**Matching a wanted mean nearest-neighbour distance among crystals of three elements**

We look for a crystal among 12 crystals of three elements with a mean nearest-neighbour distance of 2.58 Å, to within 0.02 Å. Each run covers one candidate, with PBE+D3(BJ) in GPAW 26.7.0.

For guidance, the table gives the mean atomic mass of every candidate, already known.

```
candidate  structure  mean atomic mass (u)
Ge3SnS8        I-42m                 49.42
WPI            P-6m2                113.90
SnPbBr6           R3                100.67
HfNbSe4         C2/m                 97.88
NbMoSe4       P2_1/m                 84.12
Cd3SeS2         P3m1                 80.05
Rb2Sn2O3        R-3m                 65.19
ReMoSe4       P2_1/m                 99.67
GaInS2        P6_3mc                 62.17
WTeS           P-6m2                114.50
NiPS3           C2/m                 37.17
InB7P8         P-6m2                 27.39
```

The choice is guided by earlier results for crystals of three elements: there, a higher mean atomic mass mostly means a larger mean nearest-neighbour distance.

The first candidate is Cd3SeS2, with a mean nearest-neighbour distance of 2.55 Å. This is too low, so next is a crystal with a higher mean atomic mass: NbMoSe4, with 84.12 u. It gives 2.56 Å. This crystal is therefore the one looked for. Search complete after two runs.